At what biaxial strain in its plane does the minimum direct gap of GaS (single layer) reach 2.12 eV, to within 0.06 eV? We answer this with calculations using PBE in CP2K. The choice is restricted to 0, +1.2, +2.4 and +3.6 %, since these are the only settings at which a run can be made.

Our first calculation is made at 0 %. It gives 2.27 eV.

Starting at an end of the range gave a value that was too high. That leaves a single direction to search in, and the next choice is +1.2 %. It yields 1.99 eV.

The search ends without a match. Of the two neighbouring settings 0 % and +1.2 %, whose results enclose 2.12 eV, +1.2 % comes closest with 1.99 eV, though still outside the tolerance. If we draw a straight line between the two results, it meets the target at about +0.6 %.